## Finding the share of P replaced by Sb that gives GaP (wurtzite) a chosen density

For GaP (wurtzite), what share of P replaced by Sb gives a density of 4.0 g/cm³ within 0.1 g/cm³? Calculations with PET-OMat-S, done in UPET, will tell us. Runs were not possible at arbitrary settings. We could use 0, 25, 50, 87.5 and 100 % and no others.

The first run, at 25 %, gives 4.5 g/cm³. The value is too high so far. Since one result says nothing about the direction, we try a second setting, 50 %, and obtain 4.8 g/cm³. The last step went the wrong way, so we try 0 %, on the other side. It gives 4.0 g/cm³. That is close enough to the target of 4.0 g/cm³, and no further runs were needed. In total the search took three runs.